### Which of the crystals of four elements has the wanted net spin moment per atom

The task: among 14 crystals of four elements, find one with a net spin moment per atom of 0.42 μB, within 0.05 μB. Each candidate is calculated in turn with PBEsol in Quantum ESPRESSO 7.5. Earlier calculations give the mean nearest-neighbour distance of each candidate. The table lists them.

| candidate | structure | mean nearest-neighbour distance (Å) |
|---|---|---|
| Ti2MnCoSb2 | R3m | 2.5305 |
| TiAl2GaO6 | R3 | 1.9044 |
| KTiPBr | R3m | 2.7049 |
| Mn2NiAuSb2 | R3m | 2.5511 |
| LaZnCo2Ni2 | Ama2 | 2.4950 |
| Ti4MnFeO8 | F-43m | 1.9770 |
| Li2NbOsO6 | R-3 | 1.9514 |
| Fe3Ni6Si2Ge | P-3m1 | 2.3893 |
| Fe3Co6Si2Ge | P-3m1 | 2.3937 |
| BaFeSn2O6 | P4/mmm | 2.1721 |
| Hf2TiTaO8 | P2 | 1.9696 |
| MnFeNi5Pd | P4/mmm | 2.4674 |
| MnInAgPd | F-43m | 2.7684 |
| Sr2RuS2O2 | I4/mmm | 2.3368 |

We can use a trend here. Earlier results for crystals of four elements show that the net spin moment per atom is mostly larger where the mean nearest-neighbour distance is larger. This points to the next candidate.

We start with Hf2TiTaO8. The result is 0.07 μB. The value is below the target. Next is BaFeSn2O6, with a larger mean nearest-neighbour distance of 2.1721 Å. It gives 0.40 μB. This is within the tolerance. It is the crystal we were looking for.